The aim of this search is to identify, among 11 crystals of space group C2/m, one whose mean nearest-neighbour distance equals 2.5096 Å to within 0.0400 Å. Each candidate was calculated individually with MACE 0.3.16 at the MACE-MPA-0 level.

Known values of mean atomic mass for the candidates are collected in the table below.

| candidate | mean atomic mass (u) |
|---|---|
| TiTaMo2 | 105.2 |
| ZnCd5S6 | 68.3 |
| InCu7O4 | 52.0 |
| BaSc2ZrS4 | 55.8 |
| ZrHf3O8 | 62.9 |
| Zr4Hf2C3N3 | 66.7 |
| Sr2InSbN4 | 58.5 |
| Pb6SeS5 | 123.5 |
| Zr2Hf4NbN7 | 77.7 |
| ZnCd5O6 | 60.3 |
| Pb4TeSeS2 | 137.4 |

Previous results for crystals of space group C2/m show a general tendency for the mean nearest-neighbour distance to be larger when the mean atomic mass is higher, and candidates were chosen with this in mind. The first candidate is Pb4TeSeS2, for which the mean nearest-neighbour distance comes out at 3.0606 Å. This is too high, so a crystal with a lower mean atomic mass was chosen next: TiTaMo2, with a mean atomic mass of 105.2 u. It gives 2.7136 Å. From the last two results, a linear estimate gives a mean atomic mass of approximately 86.3 u. Among the candidates not yet calculated, Zr2Hf4NbN7 (77.7 u) is nearest, and its value is 2.2299 Å. After three runs, the search was stopped without a match. On the basis of the results obtained and the rule used to guide the search, the crystal sought should have a mean atomic mass between 77.7 u and 105.2 u, but none of the untried candidates falls within this range. The closest value found was that of TiTaMo2, at 2.7136 Å.